Among crystals that contain cadmium, one crystal with the wanted shear modulus

Among 12 crystals that contain cadmium, the search is for a crystal with a shear modulus of 13.1 GPa, allowing 1.0 GPa. Each candidate's shear modulus is computed in turn with SevenNet-0 in SevenNet.

The following table gives the mean nearest-neighbour distance for every candidate, taken from earlier calculations.

```
candidate      structure  mean nearest-neighbour distance (Å)
Mg2Zn3CdO6            C2                                 2.01
Cd2HgS3             Imm2                                 2.58
ZnCdHg2Te4          Pmm2                                 2.78
MnCdS2             I-42d                                 2.47
AlInCdO4            Imma                                 2.03
Cd6Te3SeS2          P31m                                 2.67
MgCd3Se2S2          Amm2                                 2.56
MgCd3SiSnO8          R3m                                 1.94
MgZnCd2Se4           R3m                                 2.58
CdO          zinc blende                                 2.23
MgBe8CdCu2         P-4m2                                 2.31
ScCd           CsCl type                                 3.07
```

Previous results for crystals that contain cadmium reveal that the mean nearest-neighbour distance and the shear modulus tend to move in opposite directions, those with a larger mean nearest-neighbour distance mostly having a lower shear modulus. This helps to narrow the search.

The first candidate is MgCd3SiSnO8, whose shear modulus comes out as 34.0 GPa. Too high, then. Moving to a larger mean nearest-neighbour distance leads to MnCdS2 (2.47 Å), for which the calculation returns 15.5 GPa. The target should lie near a mean nearest-neighbour distance of 2.54 Å, by a straight line through the last two results. MgCd3Se2S2 has 2.56 Å, the nearest value left. The calculation gives 13.7 GPa. This crystal is therefore the one sought, and the search ends here.